Which of 12 crystals of space group Cm has a band gap of 2.137 eV, to within 0.070 eV, is determined by calculating one candidate after another with r2SCAN+D4 in the unnamed code. All calculations were performed on structures previously relaxed with r2SCAN.

Known values of the mean atomic mass are collected for every candidate in the table below.

| candidate | mean atomic mass (u) |
|---|---|
| In7Sb4As3 | 108 |
| Ba2CuAgO3 | 71 |
| Mg4ZnHgSe2S4 | 54 |
| Cd6TeSe2S3 | 88 |
| ZnGaCuSe3 | 73 |
| In5As4P | 90 |
| Zn5HgSe2S4 | 68 |
| CuAg2Se2C3SN3 | 46 |
| AlIn5As6 | 88 |
| Mg5HgSe2S4 | 51 |
| Ga5As4P | 68 |
| Al5As4P | 47 |

The choice of the next candidate was guided by earlier results for crystals of space group Cm, according to which the band gap mostly falls as the mean atomic mass rises. The calculation for Ba2CuAgO3, chosen as the first candidate, gives 1.893 eV. A crystal with a lower mean atomic mass is required because the result lies below the target. Zn5HgSe2S4, with a mean atomic mass of 68 u, is calculated next and gives 1.372 eV. The result for Zn5HgSe2S4 moved away from the target, contrary to the rule of thumb, so the mean atomic mass alone does not determine the outcome. The search is continued. Since the value is too low, the search moves to a lower mean atomic mass. For Al5As4P, with 47 u, 1.796 eV is obtained. With the result below the target, CuAg2Se2C3SN3 is selected next for its lower mean atomic mass of 46 u. This yields 2.158 eV. This is within the tolerance of the target, 2.137 eV, and this crystal is therefore identified as the one sought. The search ended after four runs.